The question is at which biaxial strain in the (110) plane the mean nearest-neighbour distance of MgZnTe2 (P-4m2) reaches 2.696 Å, within 0.001 Å. Calculations with PET-OMAD-S in UPET answer it. Runs can be carried out at 0, +0.8, +1.6 and +2.4 % and at no other settings.

The first run is at 0 %. It gives 2.681 Å. The current value is too low. From physics, stretching a crystal usually moves its atoms apart. The search therefore moves to +1.6 %. This run gives 2.691 Å. A straight line through the two latest runs suggests about +2.40 %. The run is made at +2.4 %, the closest available setting. It gives 2.696 Å. This value is close enough to 2.696 Å. The search ends after three runs.